**Finding the biaxial strain in the (0001) plane that gives GeTe (R3m) a chosen band gap**

We want the biaxial strain in the (0001) plane at which GeTe (R3m) has a band gap of 0.421 eV. A deviation of up to 0.010 eV is acceptable. The calculations use r2SCAN in GPAW. Only the settings -1.6, -0.8, 0, +0.8 and +1.6 % are open to us.

We begin at 0 %. The result is 0.562 eV. The value lies above the target. One point does not fix the direction. So we try +1.6 % next, which gives 0.672 eV. A straight line through the last two runs reaches the target at about -2.05 %. The nearest available setting is -1.6 %. It gives 0.427 eV. The target was 0.421 eV. This result lies within the tolerance, so we stop after three runs.